### Worked example: the biaxial strain in its plane at which GeSn2Se6 (single layer) reaches a given effective hole mass

Here the biaxial strain in its plane is varied until the effective hole mass of GeSn2Se6 (single layer) lies within 0.001 mₑ of 0.318 mₑ. Every run uses PBEsol and the program GPAW. The calculations can be carried out only at the following settings: 0, +1.5, +3 and +6 %.

At +3 % the calculation gives 0.350 mₑ. This is too high, and a single run cannot tell us which way to go, so a second run is made at +6 %. It gives 0.398 mₑ.

Drawing a straight line through the two most recent results, we expect the target near +1.0 %. We therefore run at +1.5 %, the closest setting to hand, and obtain 0.318 mₑ. We are within the tolerance, so the search is complete.